In this example we search 11 films that contain sulfur for an ionisation energy of 5.696 eV, allowing 0.090 eV, and we calculate the ionisation energy of one candidate at a time with PBE in Quantum ESPRESSO. Before starting, we list the mean nearest-neighbour distance of each candidate, which is known from earlier calculations.

```
candidate     crystal structure                    film  mean nearest-neighbour distance (Å)
LaCuSO(100)              P4/nmm                   4.0 Å                                2.291
SiS2(110)                 I-42d                   8.0 Å                                2.080
PbS(001)              rock salt                   9.0 Å                                2.902
Pb6SeS5(110)               P2/m                   7.4 Å                                2.739
AgPS3(110)                 C2/m                  17.0 Å                                2.148
CuInS2(110)               I-42d                   3.9 Å                                2.322
CdS(10-10)             wurtzite                  14.6 Å                                2.523
BeS(110)            zinc blende                   5.2 Å                                2.049
Si4SO7(110)                   –  12 Å, S at the surface                                1.650
Cd3Te2S(100)              I-4m2                   9.1 Å                                2.679
Zn5TeS4(100)              I-4m2                   7.9 Å                                2.340
```

Among films that contain sulfur, a larger mean nearest-neighbour distance has mostly gone together with a lower ionisation energy in earlier results. We use this trend to decide which candidate to try next.

Beginning with Zn5TeS4(100), we find an ionisation energy of 5.094 eV.

As the last result is too low, we pick SiS2(110), whose mean nearest-neighbour distance of 2.080 Å is smaller, and find 6.762 eV.

If we draw a straight line through the last two results, the target falls at a mean nearest-neighbour distance of roughly 2.246 Å. The closest remaining candidate is LaCuSO(100), at 2.291 Å, which yields 4.254 eV.

A straight line through the last two results puts the target at a mean nearest-neighbour distance of about 2.170 Å. Of the crystals left, AgPS3(110) comes nearest, with 2.148 Å, and it gives 5.735 eV.

The result lies close enough to the target of 5.696 eV, and this crystal is therefore the one sought.